# Finding a wanted elastic constant C11 within crystals that contain titanium

Which of 16 crystals that contain titanium has an elastic constant C11 of 320 GPa, within 10 GPa? To answer this, PET-OMat-S calculations in UPET were run for one candidate at a time. Each candidate's formation energy, as obtained in earlier calculations, is given in the following table.

| candidate | formation energy (eV/atom) |
|---|---|
| TiCoPtMo (F-43m) | -0.2535 |
| Ti3FeSi4 (R3) | -0.4759 |
| TiCo6Si3Pb3 (P3m1) | 0.0633 |
| TiAlCu (P3m1) | -0.0859 |
| TiTaIrMo (F-43m) | -0.5747 |
| TiCo2W (P4/mmm) | -0.1180 |
| TiNb3Al4Ru8 (R-3m) | -0.6606 |
| Ti2Ta2NiRu5 (P4mm) | -0.4047 |
| TiTaW2 (P4/mmm) | -0.0037 |
| TiWSi2 (R-3m) | 0.0022 |
| Ti3InN4 (Pm-3m) | -1.0425 |
| Hf2TiCrN4 (P-3m1) | -1.2098 |
| ZrTiIrMo (F-43m) | -0.5415 |
| Ti2TaCo8Mo (P3m1) | -0.1997 |
| HfTi4V2N7 (R3m) | -1.5496 |
| Hf4Ti3C3N4 (I4mm) | -1.4268 |

The choice of candidates followed a trend seen in earlier results for crystals that contain titanium: where the formation energy was higher, the elastic constant C11 was mostly lower. First, TiCo6Si3Pb3 was calculated. Its elastic constant C11 came out as 177 GPa. Below target, so the search moved to a lower formation energy: TiTaIrMo (-0.5747 eV/atom) gave 401 GPa. A linear estimate from the last two results placed the target near a formation energy of -0.3440 eV/atom. The closest candidate left was Ti2Ta2NiRu5, at -0.4047 eV/atom, which gave 321 GPa. It matched 320 GPa within the tolerance, which identified it as the crystal looked for. The search took three runs.